The question is at which biaxial strain in the (010) plane the strain normal to the plane of Ba2LaNbO6 (C2/m) reaches −0.68 %, within 0.10 %. Calculations with r2SCAN in VASP are used to answer it. The accessible settings are limited to -1.5, -0.75, +0.75 and +1.5 %.

Starting at +1.5 %, the calculation returns −1.29 %. So far the value is too low. The relevant fact is that a crystal that is stretched in a plane usually gets thinner across it. Accordingly, +0.75 % is tried next. Its result is −0.65 %. With −0.65 % at +0.75 %, the target is met. The search ended after two runs. By interpolating between the runs, a value of precisely −0.68 % is expected near +0.785 %.